Using VASP with PBE, the mean nearest-neighbour distance was computed candidate by candidate to find which of 8 crystals of four elements comes to 2.82 Å within 0.03 Å. Each candidate's mean atomic mass, known before the search, is shown below.

```
candidate  structure  mean atomic mass (u)
TaPbAsO6        P312                    62
BaFeHgAs2      I-4m2                   109
NbGeAsO6        P312                    37
SiGe2SnO8       Immm                    35
KLaHf2O6       I-42m                    63
BaCeNCl3        Ima2                    66
ZrHf2TiO8       C222                    52
ZrHfPb2O6     P4/mmm                    78
```

For crystals of four elements, earlier results indicate that the mean nearest-neighbour distance is mostly larger where the mean atomic mass is higher. This relation was used to choose candidates.

For SiGe2SnO8, the first candidate, the result is 1.86 Å. Since the value is below the target, the next choice is BaFeHgAs2, whose mean atomic mass is higher at 109 u. The result is 2.83 Å. The search thus ends with this crystal, which meets the target within the tolerance.